Which of 11 crystals of space group Amm2 has a shear modulus of 37 GPa, within 4 GPa? We calculate the shear modulus one candidate at a time with SevenNet-0 in SevenNet. Earlier calculations supply the volume per atom for all candidates. We list them in the table below.

```
candidate   volume per atom (Å³)
Sc4ZrHfO10                  13.8
Ta3WMo2                     17.1
Ge15C                       21.8
Zr2VRu3Si3                  15.3
TiTaNbN3                    10.7
Li4TaAlO6                   10.9
Ta2Nb3C2N3                  11.3
ZnBe3O4                      8.6
HfVSi4                      14.8
ZrNbSi4                     16.1
CoCu2Mo                     12.6
```

We let earlier results guide the choice: for crystals of space group Amm2, the shear modulus is mostly lower where the volume per atom is larger. The search begins with Li4TaAlO6 and obtains 44 GPa. The result exceeds the target. Next comes Ta2Nb3C2N3, whose volume per atom is larger at 11.3 Å³, and it yields 125 GPa. With Ta2Nb3C2N3, the value moves the wrong way, which shows that the volume per atom is not the only factor. We keep searching. Since the value is too high, we choose Ge15C, with a larger volume per atom of 21.8 Å³, and obtain 17 GPa. Too low, so we turn to a smaller volume per atom and pick Ta3WMo2 (17.1 Å³). The result is 35 GPa. That matches the target 37 GPa within the tolerance, and the search stops at this crystal after four runs.